The minimum direct gap of BaSe (rock salt) as a function of biaxial strain in the (001) plane: search for the target value

For BaSe (rock salt), the biaxial strain in the (001) plane giving a minimum direct gap of 2.463 eV within 0.004 eV is located with MS2 calculations in VASP. Results can be obtained at -1.5, -0.75, 0, +0.75 and +1.5 % and at no intermediate or additional settings.

The calculation at 0 % yields 2.498 eV. This is too high, and the direction is not yet known, so a second run is made at -0.75 %. It gives 2.462 eV. Since the target is reached within the tolerance, the search is complete.